### Finding a crystal with a given maximum instantaneous d-shell moment among crystals that contain manganese

The task is to find, among 12 crystals that contain manganese, a crystal whose maximum instantaneous d-shell moment is 4.9 μB within 0.1 μB. We use PBEsol+DMFT in w2dynamics and calculate one candidate after the other. The crystal structures had been relaxed with PBEsol before these calculations. The DMFT results are for the paramagnetic state at 600 K. We start from the maximum lasting d-shell moment of each candidate, which earlier calculations provide. The values are collected below.

```
candidate          max. lasting moment of a d shell (μB)
Mn2B (I4/mcm)                                       0.35
Mn3Ge2Pb (P6/mmm)                                   1.96
Mn3C4 (Immm)                                        2.74
La2MnNiO6 (R-3)                                     2.96
MnCrGe (P6_3/mmc)                                   1.07
Mn3Al4 (Immm)                                       2.34
TiMnF6 (R-3)                                        4.89
MnFe (R-3m)                                         0.66
Mn4Co3Ni (P4/mmm)                                   3.37
Mn3GaCo4 (P4/mmm)                                   3.29
Mn5CoSi6 (Immm)                                     1.18
MnIr (P4/mmm)                                       1.77
```

Earlier results tell us something useful here: among crystals that contain manganese, the maximum instantaneous d-shell moment is mostly larger when the maximum lasting d-shell moment is larger. The choice of candidates follows this trend.

Our first run is for MnFe, which gives 2.1 μB.

The value is too low, so we choose TiMnF6, which has a larger maximum lasting d-shell moment of 4.89 μB. The calculation gives 4.9 μB.

That meets the target of 4.9 μB within the tolerance, so this is the crystal we wanted.